**Searching crystals that contain magnesium for a target effective electron mass**

This search looks for an effective electron mass of 0.15 mₑ, within 0.02 mₑ, among 13 crystals that contain magnesium. Each candidate is calculated in turn with GLLB-SC in GPAW 26.7.0. The geometries come from an earlier relaxation with PBEsol.

For each candidate, the band gap is known from previous calculations. These values are shown below.

| candidate | band gap (eV) |
|---|---|
| MgZrB2O6 (R-3) | 7.67 |
| Mg2Zn2Te3Se (Pm) | 1.64 |
| Mg3SiGe2N6 (P31m) | 1.77 |
| Mg4SiGeSn2N8 (P1) | 3.54 |
| Ca2Mg2As2IBr (Pmm2) | 2.82 |
| MgZn5Te6 (P3m1) | 2.16 |
| Ca2MgC3N6 (C2/m) | 6.61 |
| Mg5Cd3Se8 (P222) | 3.36 |
| Mg3Se2S (Cmc2_1) | 5.35 |
| Mg3ZnF8 (Immm) | 9.72 |
| MgSe (wurtzite) | 5.00 |
| Mg5Zn3Cd2Te10 (Pm) | 2.41 |
| MgZnF4 (I4_1md) | 8.48 |

Earlier results for crystals that contain magnesium show that a larger band gap mostly goes with a larger effective electron mass. This trend guides the choice of candidates. The search begins with Mg4SiGeSn2N8. Its effective electron mass is 0.27 mₑ. The value lies above the target, so we move to a smaller band gap. Ca2Mg2As2IBr has 2.82 eV and gives 0.26 mₑ. The result is too high. We therefore pick a crystal with a smaller band gap: MgZn5Te6, at 2.16 eV. It gives 0.12 mₑ. A straight line through the last two results puts the target at a band gap of about 2.30 eV. Among the remaining candidates, Mg5Zn3Cd2Te10 comes nearest, at 2.41 eV. It gives 0.16 mₑ. This lies within the tolerance, so this crystal is the one looked for.